**Search for a specific band gap among crystals that contain aluminium**

To find a band gap of 0.9 eV, within 0.1 eV, among 8 crystals that contain aluminium, I ran LDA calculations in PySCF 2.15.1 for one candidate after another. These values refer to structures relaxed beforehand with r2SCAN.

The mean atomic mass is already known for all candidates:

| candidate | structure | mean atomic mass (u) |
|---|---|---|
| AlGaInP3 | P3m1 | 50.7 |
| NbAl3Mo4 | P4/mmm | 69.7 |
| Al3InAs4 | I-42m | 61.9 |
| Al3InSb4 | I-42m | 85.4 |
| AlB3N4 | P6_3mc | 14.4 |
| SrAl2Bi2 | P6_3/mmc | 111.9 |
| Al3InP4 | I-42m | 40.0 |
| AlCuS2 | P6_3/mmc | 38.7 |

Earlier results for crystals that contain aluminium show that those with a higher mean atomic mass mostly have a smaller band gap, and this is used to guide the choice of candidates. For the first candidate, NbAl3Mo4, the band gap comes out as 0.0 eV. Too low, so AlGaInP3 was next, as its mean atomic mass of 50.7 u is lower. The result was 0.9 eV. That matches the target of 0.9 eV, so this crystal is the one looked for.